Calculations with r2SCAN in the unnamed code are used to find the biaxial strain in the (001) plane at which the density of Mo5SiB2 (I4/mcm) is 8.86 g/cm³, within 0.02 g/cm³. The available runs are restricted to -2.4, -1.2, 0, +1.2 and +2.4 %, and no intermediate settings can be computed.

At 0 %, the first calculation yields 8.74 g/cm³.

The current value is too low. It is known that stretching a crystal usually lowers its density. The search therefore moves to -2.4 %, which yields 8.96 g/cm³.

Linear estimation from the last two results places the target near -1.3 %. The closest setting available is -1.2 %, where the value is 8.85 g/cm³.

Since this is within the tolerance, the search terminates here, having required three runs.